# Crystals of the CsCl type: looking for a suitable Drude plasma energy

The question was which of 9 crystals of the CsCl type has a Drude plasma energy of 7.27 eV, to within 0.10 eV. I calculated the Drude plasma energy for one candidate at a time with vdW-DF-cx in VASP.

The table below gives the Fermi velocity for each candidate, taken from earlier calculations.

```
candidate,mean Fermi velocity (×10⁵ m/s)
AlRu,5.64
TiMo,4.21
TaMo,7.97
NbMo,8.48
AlNi,7.10
AlCo,3.18
AlRh,5.17
MgAu,13.06
GaRu,4.90
```

For crystals of the CsCl type, previous results suggest that where the Fermi velocity is higher, the Drude plasma energy is mostly higher too. I let that guide the search. The search began with NbMo, giving 8.43 eV. Since the result is above the target, I picked AlNi, whose Fermi velocity is lower, at 7.10 ×10⁵ m/s. It came out at 7.26 eV. This crystal fits the target, so no further candidates needed checking.